At which biaxial strain in the (10-10) plane does the density of Zr4CN3 (R-3m) equal 7.251 g/cm³, within 0.010 g/cm³? The question is answered by PBEsol calculations in Quantum ESPRESSO 7.5. Results may be obtained at -0.75, 0, +0.75 and +1.5 %, but not at intermediate or other settings.

The first run, at -0.75 %, gives 7.298 g/cm³. At this stage the result was too high. It is known that stretching a crystal usually lowers its density. Accordingly, the search moved to +0.75 %, where the calculated value was 7.155 g/cm³. A linear estimate from the last two runs places the target near -0.26 %. The closest available setting is 0 %, which gives 7.226 g/cm³. The search ended without a matching setting. The results for -0.75 % and 0 %, adjacent among the available settings, bracket the target of 7.251 g/cm³, yet both lie outside the tolerance. The nearest result, 7.226 g/cm³, belongs to 0 %, and a straight line between the two results reaches the target at approximately -0.26 %.

A complete list of the runs, in the order in which they were made, is given in the table below.

| strain (%) | density (g/cm³) |
|---|---|
| -0.75 | 7.298 |
| 0.75 | 7.155 |
| 0 | 7.226 |